For C (P6_3/mmc), the biaxial strain in the (0001) plane is sought that gives a volume per atom of 8.62 Å³, with a tolerance of 0.02 Å³. All runs use LDA in GPAW 26.7.0. The protocol allows calculations at -1, -0.5, 0, +0.5 and +1 % and at no intermediate or further settings.

At 0 % the first result is 8.58 Å³. At this stage the result is too low, and stretching a crystal usually gives it more volume. Setting +1 % is therefore run next. It gives 8.76 Å³. The target therefore lies between the results at 0 % and +1 %, so the next run is at +0.5 %, between the two. It gives 8.67 Å³. The target of 8.62 Å³ falls between the results for 0 % and +0.5 %, which are neighbouring settings, and no available setting lies between them. Both results miss the tolerance. The better of the two is 0 %, with 8.58 Å³, and a straight-line estimate puts the target at about +0.22 %.